The minimum direct gap of crystals that contain gallium: a search for a target value

Calculations with LDA in CP2K are used to search 12 crystals that contain gallium. The target is a minimum direct gap of 0.434 eV, with a tolerance of 0.100 eV. One candidate is calculated at a time. The structures used here come from an earlier relaxation with PBE.

The table gives the mean atomic mass of each candidate. These values are known in advance.

```
candidate,structure,mean atomic mass (u)
Zn3GaInO6,R3m,43
GaAlN2,Pmn2_1,31
GaAlN2,P4/mmm,31
GaInCdO4,R3m,52
MgAlGaO4,Imma,26
Sc2GaInN4,I-4m2,41
ScGaN2,P3m1,36
Sc3GaN4,P-6m2,33
Sc4GaN5,C2/m,32
ScGaO3,R-3,33
GaAl3N4,P6_3mc,26
Al4Ga3As7,R3m,60
```

Among crystals that contain gallium, a higher mean atomic mass mostly goes with a smaller minimum direct gap. We use this to guide the search.

1. The starting candidate is GaAlN2 (P4/mmm). The value obtained is 1.804 eV.
2. Too high. We move to a higher mean atomic mass and select Zn3GaInO6, with 43 u. There the value is 0.813 eV.
3. The last two results define a straight line. It reaches the target at a mean atomic mass of about 48 u. Among those left, GaInCdO4 is closest, at 52 u, and gives 0.439 eV.

With 0.439 eV for GaInCdO4, the target is met. The search is finished after three runs.